Finding the strain along [001] under uniaxial stress that gives ZnCd3Te2Se2 (Cm) a wanted volume per atom

The task is to find the strain along [001] under uniaxial stress at which the volume per atom of ZnCd3Te2Se2 (Cm) reaches 29.661 Å³, within 0.010 Å³. We answer it with PET-OMat-S+D3(BJ) calculations in UPET. Here the available settings are -3, -2, -1 and 0 %, and results exist for no others.

Starting at 0 %, the result is 29.850 Å³.
The result up to now is too high. It is known that stretching a crystal usually gives it more volume, so the setting should be changed in that sense, and we therefore try −2 %, obtaining 29.664 Å³.
With this result inside the tolerance, the search is finished.